This search covers 14 sheets that contain tellurium. The goal is an interlayer binding energy of 0.5986 J/m², within 0.0100 J/m². Each candidate is calculated in turn with PBE+D3(BJ) in VASP.

Previously calculated values of the layer spacing are shown below. Each row is one candidate.

| candidate | form | layer spacing (Å) |
|---|---|---|
| Bi2TeSe2 | turned 180°, Se over Se | 10.847 |
| SbAsTeSe2 | turned 180°, Se over As | 9.596 |
| WTeS | turned 180°, S over Te | 7.065 |
| ScSbTeSe2 | parallel, Te over a deeper Se | 9.625 |
| Bi2Te3 | parallel, Te over Bi | 10.530 |
| SiTe2 | turned 180°, Te over Si | 6.540 |
| ZrTe2 | turned 180°, Te over a deeper Te | 6.775 |
| HfTeSe | turned 180°, Te over Te | 6.472 |
| MoTeSe | parallel, Te over Mo | 6.638 |
| BiSbTeSe2 | parallel, Se over Se | 10.729 |
| Pt2TeSe | parallel, Se over Pt | 6.875 |
| InSbTe3 | turned 180°, Te over a deeper Te | 9.913 |
| TiTe2 | parallel, Te over a deeper Te | 6.464 |
| MoTe2 | parallel, Te over Te | 7.635 |

The choice of candidate relies on earlier results for sheets that contain tellurium. In those results, the interlayer binding energy is mostly lower where the layer spacing is larger.

The first candidate is MoTeSe. Its interlayer binding energy comes out as 0.5477 J/m². This is too low. So a crystal with a smaller layer spacing is next: TiTe2, with 6.464 Å. It gives 0.5950 J/m². This crystal is the one that was searched for.